# Screening of crystals of three elements for a target heat capacity at 300 K

A heat capacity at 300 K of 23.7 J/(K·mol of atoms), within 0.2 J/(K·mol of atoms), is the target for a search among 10 crystals of three elements. Each candidate is calculated in turn with PBEsol in VASP.

Listed below is the volume per atom of every candidate, as known from earlier calculations.

| candidate | structure | volume per atom (Å³) |
|---|---|---|
| InAuPd2 | P-3m1 | 16.7 |
| NaInSi | P4/nmm | 24.2 |
| AlPt5P | P4/mmm | 14.8 |
| MgZnO2 | P-4m2 | 11.8 |
| HfPdSi | Pnma | 15.7 |
| WGe3O8 | Immm | 10.1 |
| CsBiSe2 | R-3m | 33.1 |
| Ba3SrS4 | Pm-3m | 30.6 |
| YCo2B2 | I4/mmm | 11.4 |
| Na8SeS3 | Pm-3m | 23.5 |

For crystals of three elements, earlier results indicate that the heat capacity at 300 K is mostly higher where the volume per atom is larger. Candidates are chosen accordingly. The search starts with InAuPd2, which gives 25.5 J/(K·mol of atoms). With the result too high, WGe3O8 is calculated next, as its volume per atom of 10.1 Å³ is smaller. The value obtained is 19.0 J/(K·mol of atoms). The last two results, joined by a straight line, point to a volume per atom of about 14.9 Å³. The candidate AlPt5P, with 14.8 Å³, lies closest and gives 24.1 J/(K·mol of atoms). A smaller volume per atom is sought because the last value is too high. The candidate MgZnO2 (11.8 Å³) is taken and gives 19.2 J/(K·mol of atoms). No crystal was found. The volume per atom sought was narrowed to the range from 11.8 Å³ to 14.8 Å³ by the results and the guiding rule, and no untried candidate falls within it. The closest value, 24.1 J/(K·mol of atoms), was recorded for AlPt5P.